# Searching crystals that contain magnesium for a target formation energy

Among 13 crystals that contain magnesium, the aim is to find one whose formation energy equals -1.047 eV/atom to within 0.100 eV/atom. Candidates are calculated one after another with SevenNet-0 in SevenNet.

The volume per atom of the candidates, as obtained in earlier calculations, is summarised in the following table.

| candidate | structure | volume per atom (Å³) |
|---|---|---|
| MgCd2S3 | P3m1 | 25.18 |
| Mg2Ni3P | R-3m | 12.92 |
| MgTa2O6 | P-42_1m | 11.91 |
| BaMgF4 | R-3m | 15.31 |
| MgO | zinc blende | 12.32 |
| Li2MgSnS4 | Pc | 22.87 |
| Ba2Ca2LiMg3Zn4 | Pm | 26.85 |
| Mg2Ag2CO | R3m | 15.79 |
| YMgTl | P-62m | 25.85 |
| MgZn2CdSe4 | Cm | 26.00 |
| Mg3SeO2 | P-3m1 | 13.03 |
| Mg4Zn3O7 | R-3m | 9.88 |
| Mg2Cd3O5 | Imm2 | 15.02 |

For crystals that contain magnesium, earlier results indicate that the volume per atom and the formation energy mostly rise together: a larger volume per atom tends to accompany a higher formation energy. The choice of candidates follows this.

First, YMgTl is calculated, giving a formation energy of -0.353 eV/atom. To bring the value down, the next candidate is Li2MgSnS4, with a smaller volume per atom of 22.87 Å³. Its result is -1.050 eV/atom. This crystal fulfils the condition, which concludes the search.